We look among 13 crystals that contain tin for one with a minimum direct gap of 3.7 eV, within 0.1 eV. Each candidate is calculated separately with HSEsol in the unnamed plane-wave code. Each crystal structure was first relaxed with rVV10, and the calculations started from these geometries.

The following table gives the known mean atomic mass of each candidate.

```
candidate           mean atomic mass (u)
GeSnSe2 (Pmc2_1)                      87
Ca2TiSnO6 (P4mm)                      34
TiSnPb2O6 (P4mm)                      68
TiSnSe2S2 (P3m1)                      65
Sr2TiSnO6 (P4/mmm)                    44
BeSnS2 (P-6m2)                        48
Sn4TeSeS2 (Pm)                        93
ZnSnO2 (P4/nmm)                       54
PtSn2Se3S3 (Cm)                       85
CdSnO2 (P4/nmm)                       66
SnS2 (CdI2 type)                      61
TiSn3Se3S5 (P3m1)                     67
Ba2TiSnO6 (P4/mmm)                    54
```

What we know from crystals that contain tin is that a higher mean atomic mass tends to come with a smaller minimum direct gap. The choice of candidates follows from this.

Starting with Ca2TiSnO6, we find a minimum direct gap of 4.1 eV. The value exceeds the target. Next is Sr2TiSnO6, with a higher mean atomic mass, namely 44 u. The calculation gives 3.7 eV. With 3.7 eV, Sr2TiSnO6 is close enough to 3.7 eV. The search took two runs.